Goal: a maximum atomic spin moment of 4.5 μB, within 0.2 μB, among 15 crystals of three elements. One candidate per run, calculated with PBE+U in VASP 6.6.1. The following volumes per atom come from earlier calculations on the candidates.

```
candidate            volume per atom (Å³)
CrCo5O8 (R-3m)                        9.9
Li3Cr2O5 (Cm)                         8.8
V2Ir2O7 (Fd-3m)                      10.7
Mn3TeO6 (R-3)                        12.6
MnSiO3 (C2/c)                        12.1
Gd2Al3Ni (P6_3/mmc)                  19.4
YV2O6 (C2)                           11.7
Eu3Ru2Ge3 (Cmcm)                     22.8
EuZnGe (P6_3/mmc)                    24.4
GdFeO3 (Pnma)                        11.8
Rb2Co4O7 (C2/m)                      12.0
Gd3Al2Ge2 (Cmcm)                     23.1
Ta2Co3O8 (P-1)                       11.4
EuIn8Ag4 (Fmmm)                      23.8
Fe2P3O10 (P2_1/m)                    12.0
```

Within crystals of three elements, candidates with a larger volume per atom have mostly shown a larger maximum atomic spin moment in earlier results, which directs the selection. First, YV2O6 is calculated. Its maximum atomic spin moment is 1.0 μB. This is too low, so the next candidate has a larger volume per atom: Eu3Ru2Ge3, with 22.8 Å³. It gives 6.7 μB. The linear estimate from the last two results is a volume per atom of about 18.5 Å³. The closest candidate left is Gd2Al3Ni, at 19.4 Å³, which gives 7.0 μB. Gd2Al3Ni runs against the heuristic: its result lies further from the target. Other factors than volume per atom matter, so the search continues. Next, with a smaller volume per atom: Mn3TeO6 (12.6 Å³), giving 4.6 μB. The search stops here, since this crystal matches 4.5 μB.